I sought the pressure at which the minimum direct gap of ScInN2 (P4/mmm) reaches 0.79 eV within 0.01 eV, using PBE calculations in VASP. Calculations can be carried out only at the following settings: 0, 1.5, 3 and 4.5 GPa.

The initial calculation at 0 GPa resulted in 0.65 eV.
My first run, at an end of the range of settings, fell short of the target. With every remaining setting on one side of it, I continued with 3 GPa and obtained 0.79 eV.
With this value inside the tolerance, I stopped the search after two runs in total.